Searching crystals that contain oxygen for a chosen shear modulus

The task: find, among 10 crystals that contain oxygen, a crystal whose shear modulus comes within 2 GPa of 71 GPa. The unnamed code computes one candidate after the other with PBEsol.

From earlier calculations, the formation energy of each candidate is known. The values are as follows.

```json
[
  {"candidate": "CaZnO2 (R-3m)", "formation energy (eV/atom)": -2.152},
  {"candidate": "CdBi2O6 (Pmn2_1)", "formation energy (eV/atom)": -0.829},
  {"candidate": "LaTaO4 (Cmc2_1)", "formation energy (eV/atom)": -3.293},
  {"candidate": "Sc6Al2O (Fm-3m)", "formation energy (eV/atom)": -0.951},
  {"candidate": "Ca6Ge2SO (C2/m)", "formation energy (eV/atom)": -1.353},
  {"candidate": "La2MnNiO6 (R-3)", "formation energy (eV/atom)": -2.536},
  {"candidate": "ScZrTaO6 (P4_2nm)", "formation energy (eV/atom)": -3.310},
  {"candidate": "PtSnO2 (R-3m)", "formation energy (eV/atom)": -0.668},
  {"candidate": "SnO2 (Pbca)", "formation energy (eV/atom)": -1.682},
  {"candidate": "Ca3ZnO4 (P4/mmm)", "formation energy (eV/atom)": -2.575}
]
```

Earlier data on crystals that contain oxygen suggest that the formation energy and the shear modulus move apart: a higher formation energy mostly comes with a lower shear modulus. The choice of candidates follows this.

The first candidate is La2MnNiO6, and its shear modulus comes out at 61 GPa. To raise the value, we try LaTaO4, with a formation energy of −3.293 eV/atom, which is lower. It returns 70 GPa. The result meets the target of 71 GPa, so this crystal is the answer.